The question is simple: for which share of P replaced by N does the density of BP (zinc blende) come to 3.05 g/cm³, within a margin of 0.03 g/cm³? Calculations with PET-OMat-S in UPET supply the answer. Any answer has to come from a short list, since runs are available at 0, 25, 50, 75 and 100 % and nowhere in between.

Starting at 100 %, we obtain 3.47 g/cm³. The search began at an extreme setting, and the result came out too high. That leaves settings on one side only. Trying 75 % next gives 3.27 g/cm³.

Drawing a straight line through the two most recent results puts the target near 48 %. We run at 50 %, the closest setting on offer, and get 3.15 g/cm³. A linear estimate from the last two runs points to roughly 29 %, so the next run is at 25 %, the nearest available, giving 3.04 g/cm³. That is within the tolerance, so the search stops here.